Our question is this: which biaxial strain in the (001) plane brings the basal-plane product of resistivity and mean free path of TiAl3 (I4/mmm) to 13.965 ×10⁻¹⁶ Ω m², to within 0.008 ×10⁻¹⁶ Ω m²? To find out, we run calculations with PBEsol in VASP. We can only run the calculations at the following settings: -0.75, 0, +0.75 and +1.5 %. Values in between are not available.

At +0.75 %, the first calculation gives 14.115 ×10⁻¹⁶ Ω m².

This value is above the target. With only one run, we cannot yet tell which direction helps, so we try 0 % next and get 13.985 ×10⁻¹⁶ Ω m².

The value moved towards the target but did not reach it, so we continue to −0.75 % and get 13.964 ×10⁻¹⁶ Ω m².

Good, that lies within the tolerance of the target value. The search ends here.